# Screening films that contain iodine for a target electron affinity

Target electron affinity 6.340 eV, tolerance 0.100 eV, among 10 films that contain iodine. Calculations one candidate at a time, PBEsol in GPAW 26.7.0. The structures used here were first relaxed with PBE.

Candidates and their band gap from prior calculations:

| candidate | crystal structure | film | band gap (eV) |
|---|---|---|---|
| KI(001) | – | 11 Å, K at the surface | 3.87 |
| Cs2KI3(001) | – | 11 Å, Cs at the surface | 3.84 |
| CsRbICl(11-20) | R3m | 10.2 Å | 3.53 |
| AgIO4(110) | I-42m | 14.7 Å | 0.33 |
| KIO4(001) | I4_1/a | 13.0 Å | 2.61 |
| CsInI2(10-10) | P-3m1 | 13.4 Å | 2.40 |
| CsI3(001) | Pnma | 10.5 Å | 1.79 |
| CsTlI2(10-10) | P-3m1 | 4.5 Å | 2.77 |
| KNa2I3(001) | – | 11 Å, Na at the surface | 3.34 |
| Rb2KI3(001) | – | 11 Å, Rb at the surface | 3.87 |

Among films that contain iodine, those with a larger band gap have mostly had a smaller electron affinity in earlier results. The choice follows this trend.

First run on KIO4(001): 5.160 eV. Being below the target, this result points to a crystal with a smaller band gap. CsI3(001), whose band gap is 1.79 eV, gives 4.179 eV. CsI3(001) does not follow the rule of thumb: its result is further from the target. Other factors besides the band gap play a part. A smaller band gap should raise the result. Candidate AgIO4(110) (0.33 eV) gives 6.399 eV. The target was 6.340 eV, and this crystal meets it. Search stopped after three runs.